At which biaxial strain in the (001) plane does the density of InAlSb2 (I-42d) reach 4.91 g/cm³, within 0.01 g/cm³? We answer this with PBE+D4 calculations in CP2K. Runs are possible only at 0, +1, +2 and +3 %.

First run: +3 %, giving 4.87 g/cm³.
So far the value is too low. We know that stretching a crystal usually lowers its density. The search therefore moves to +1 % and obtains 4.95 g/cm³.
Drawing a straight line through the last two results gives about +2.0 %. At +2 %, the nearest setting, the result is 4.91 g/cm³.
That is close enough to 4.91 g/cm³. No further runs are needed.